### Finding a target band gap among crystals that contain tin

We calculate the band gap of 15 crystals that contain tin one after another, with rSCAN in VASP 6.6.1, until one lands within 0.100 eV of 1.471 eV. These calculations use structures relaxed earlier with PBEsol. For every candidate, the mean atomic mass is known in advance:

```
candidate   structure  mean atomic mass (u)
Cd2Sn2SeS3         Pm                  79.7
SnSiO4          F-43m                  35.1
CsRbSnCl6       F-43m                  61.1
Sr2HfSnO6        I4/m                  56.8
CsRbSnI6        F-43m                 122.1
Ba2SnPbO6      P4/mmm                  69.7
GeSn3O8          P2/m                  46.4
InAgAu4Sn6       P3m1                 143.6
WSnO5            I4mm                  54.6
Ag2SnPbS4        C2/m                  83.7
SnGeSiC        Pmn2_1                  57.9
Rh6Sn5B2        P-62m                  94.8
SnSiO4         P6_3mc                  35.1
Si3Ge2SnC2       P3m1                  46.5
NbSnPb2O6      P4/mmm                  72.2
```

The choice follows a trend seen in earlier results for crystals that contain tin. Those with a higher mean atomic mass mostly have a smaller band gap.

The first calculation treats Ba2SnPbO6 and yields 0.000 eV.

The value is too low. Next comes GeSn3O8, with a lower mean atomic mass of 46.4 u, and it gives 1.537 eV.

The value falls within the tolerance, which makes this the crystal the search looks for.